## A crystal with the wanted volume per atom among crystals of three elements

Using VASP 6.6.1 with LDA, candidates among 9 crystals of three elements are calculated one by one until one has a volume per atom of 15.8 Å³, within 0.2 Å³.

For each candidate the table gives the mean atomic mass, which is known beforehand.

\begin{tabular}{lr}
\hline
candidate & mean atomic mass (u) \\
\hline
In2Pt8Se (P4/mmm) & 170 \\
ZrTi3O8 (C2/m) & 30 \\
FePd6Si (P4/mmm) & 90 \\
Ti3NbGe2 (I4mm) & 64 \\
InAuPd2 (Heusler) & 131 \\
Ta3NbPt2 (Pmc2\_1) & 171 \\
Zn5CdO6 (Cm) & 45 \\
TaNbN2 (Pmm2) & 75 \\
HfSnSe4 (P-3m1) & 102 \\
\hline
\end{tabular}

Choice of candidate uses a trend from earlier results: among crystals of three elements, those with a higher mean atomic mass mostly have a larger volume per atom. Run 1 is Zn5CdO6. Result: 12.1 Å³. The result lies below the target. The next candidate therefore has a higher mean atomic mass: FePd6Si, at 90 u, which gives 13.6 Å³. By a straight-line estimate the target lies at a mean atomic mass of about 156 u. Next is In2Pt8Se (170 u), the closest left: 16.1 Å³. Since the value is too high, a crystal with a lower mean atomic mass is chosen next. This is InAuPd2, with 131 u, and it gives 15.9 Å³. Close enough to 15.8 Å³, so this crystal is the answer. Stopped after four runs.